The study searches 14 crystals of space group Pnnm for one with a minimum optical phonon frequency of 111 cm⁻¹, within 4 cm⁻¹. We compute the minimum optical phonon frequency for one candidate after another, using PBEsol in VASP.

Earlier calculations give the volume per atom of each candidate, as the table lists.

```
candidate	volume per atom (Å³)
RuP2	14.28
AlH3	9.53
NiAs2	15.99
OsP2	14.60
MgGe2B2	14.98
FeSe2	15.91
GaS	20.03
RuS2	14.98
GaSe	25.70
RhTe2	23.44
FeSb2	19.30
RuTe2	22.50
OsSe2	18.27
MoTe2	23.10
```

Earlier work on crystals of space group Pnnm shows the minimum optical phonon frequency mostly falling as the volume per atom rises, so candidates with a larger volume per atom are expected to have a lower minimum optical phonon frequency.

For GaSe, the first candidate, we obtain a minimum optical phonon frequency of 47 cm⁻¹. The result falls short of the target. We therefore pick OsSe2, whose volume per atom is smaller at 18.27 Å³, and obtain 109 cm⁻¹. That matches the target of 111 cm⁻¹, and the search stops after two runs.